Calculations with PBE+D3 in SIESTA are used to find the biaxial strain in its plane at which the minimum direct gap of InS (single layer) comes to 1.64 eV, within 0.02 eV. For this question, results can be obtained at 0, +0.8, +1.6 and +2.4 % only.

A first run was made at 0 %, giving 1.92 eV.

The first run used an extreme setting and gave too high a value. The search can therefore proceed in one direction only, and +1.6 % is selected next. The result is 1.64 eV.

The value is accepted, since it falls within the tolerance of the target. The search ends after two runs.